For Hf2TiO6 (I4/mmm), the lattice parameter a should reach 3.492 Å, within 0.003 Å. The task is to find the pressure at which this happens. Each run is a PBEsol calculation in Quantum ESPRESSO 7.5. Runs are possible only at the following settings: 0, 4, 8 and 16 GPa.

The search begins at 0 GPa. Here the result is 3.508 Å.

So far the result is too high. Since pressure usually shortens the lattice parameters, the next setting should be 4 GPa. The run with 4 GPa gives 3.490 Å. At 4 GPa, the value is 3.490 Å. This counts as a match for 3.492 Å. In total, two runs were made.